Aim of this experiment: find the pressure that brings the lattice parameter c of AlGaCO (P3m1) to 4.976 Å (tolerance 0.010 Å). Method: PET-OMat-S, as implemented in UPET. For this question, only the settings 0, 5, 10, 15 and 20 GPa are open to us in the runs.

The first run, at 20 GPa, gives 4.855 Å. Known from physics: pressure usually shortens the lattice parameters. With the current value too low, the search moves to 10 GPa and obtains 4.981 Å. The result is within the tolerance, which completes the search. In total we made two runs.